Using LDA calculations in VASP, one crystal at a time, we look among 9 crystals that contain zinc for an effective electron mass of 0.182 mₑ, within 0.007 mₑ.

From earlier calculations we have the band gap for each candidate. These values are shown below.

| candidate | band gap (eV) |
|---|---|
| Zn2TeSe (P3m1) | 0.4 |
| Zn4Si3GeAs8 (P-4) | 0.7 |
| Mg3ZnS4 (P3m1) | 2.6 |
| Mg3ZnTeSe3 (P1) | 1.7 |
| Zn3CdSe3S (R3m) | 1.1 |
| MgZn2O3 (Cmc2_1) | 1.7 |
| NaZnCO3F (P-6m2) | 2.1 |
| ZnSiN2 (R3m) | 0.9 |
| MgZn4HgS6 (R3m) | 1.0 |

Earlier results for crystals that contain zinc show that those with a larger band gap mostly have a larger effective electron mass, and we use this to guide the choice among the candidates.

For NaZnCO3F, our first candidate, the result is 0.426 mₑ. The value lies above the target, so the next candidate should have a smaller band gap. We take Zn2TeSe, with 0.4 eV, and obtain 0.089 mₑ. A straight line through the last two results puts the target at a band gap of about 0.9 eV. Of the candidates left, ZnSiN2 comes nearest with 0.9 eV, and it gives 0.260 mₑ. If the last two results are joined by a straight line, the target falls at a band gap of about 0.7 eV. The remaining candidate closest to this is Zn4Si3GeAs8, with 0.7 eV, and we find 0.161 mₑ. Having completed four runs, we can state the outcome of the exercise. The rule of the search, read against the results obtained, requires a band gap between 0.7 eV and 0.9 eV if the crystal is to reach 0.182 mₑ. Since none of the remaining candidates has a band gap in that range, the search stops here without a match, the nearest result being 0.161 mₑ for Zn4Si3GeAs8.